For GaIn3As4 (Cm), we ask which thickness of a film with (010) faces gives an ionisation energy of 4.953 eV, with a tolerance of 0.002 eV, and answer it with PBEsol runs in GPAW 26.7.0. Runs can be performed at 4.2, 6.3, 8.5 and 10.6 Å, but not at any intermediate setting.

Our first run is at 8.5 Å and gives 4.949 eV. That is below the target. A second run, at 4.2 Å, gives 5.152 eV and shows the direction. With the target between the values at 4.2 Å and 8.5 Å, we run at 6.3 Å and get 4.953 eV. This lies within the tolerance, which completes the search.